This section determines the share of N replaced by O at which Al2Ga3N5 (Cm) attains a maximum gap near the Fermi level of 1.32 eV, with a tolerance of 0.06 eV. All runs use PBE+D3 in VASP 6.6.1. The calculations start from structures relaxed with another method, PBEsol. The settings open to calculation are 0, 6.67, 10 and 20 %.

The first run, at 0 %, gives 2.58 eV. With the first run at the edge of the range and its value too high, one side of the range is closed. The next run is at 10 %. Its value is 2.12 eV. The last step went the right way but not far enough. The next run, further on at 20 %, gives 1.33 eV. With this result the target is met within the tolerance. In total the search took three runs.

The table below lists all runs described above in the order in which they were made.

```
share replaced (%)  max. gap near the Fermi level (eV)
0                                                 2.58
10                                                2.12
20                                                1.33
```